Target: an ionisation energy of 4.633 eV, within 0.100 eV, for one of 17 films that contain oxygen. Calculations are done one at a time with PBEsol in VASP.

From previous calculations, the mean nearest-neighbour distance of each candidate is listed below.

| candidate | crystal structure | film | mean nearest-neighbour distance (Å) |
|---|---|---|---|
| HfGeO4(001) | I4_1/a | 7.8 Å | 1.832 |
| SiGeN2O(001) | P2_1 | 19.2 Å | 1.700 |
| Mg2ZnO3(001) | C2/m | 11.3 Å | 2.039 |
| HfTiO4(100) | Pmma | 7.8 Å | 1.915 |
| Zr3S2O4(001) | – | 8 Å, S at the surface | 2.139 |
| SnO2(110) | I4_1/amd | 4.3 Å | 1.981 |
| CeO2(111) | fluorite | 12.5 Å | 2.315 |
| BaCuO2(001) | Cmcm | 8.0 Å | 2.044 |
| HfWO4(100) | P2_1 | 9.8 Å | 2.002 |
| WPbO4(001) | I4_1/a | 11.9 Å | 1.918 |
| BaSnO2(010) | P2_1/c | 5.5 Å | 2.183 |
| MgZnO2(11-20) | R3m | 8.1 Å | 1.918 |
| LaYO3(11-20) | P-3m1 | 3.8 Å | 2.162 |
| ZnSi2SnO6(001) | C2/c | 5.1 Å | 1.695 |
| Ga2O3(0001) | R-3c | 4.5 Å | 1.826 |
| SiGeO4(100) | Pmn2_1 | 8.4 Å | 1.754 |
| Bi2SeO2(101) | I4/mmm | 7.4 Å | 2.314 |

For films that contain oxygen, earlier results link a larger mean nearest-neighbour distance with a lower ionisation energy in most cases. Candidates are picked with this in mind. Run 1 is SiGeN2O(001). Result: 6.540 eV. To bring the value down, HfWO4(100) is chosen (mean nearest-neighbour distance 2.002 Å, larger). Result: 4.580 eV. Close enough to 4.633 eV, so this crystal is the answer. Stopped after two runs.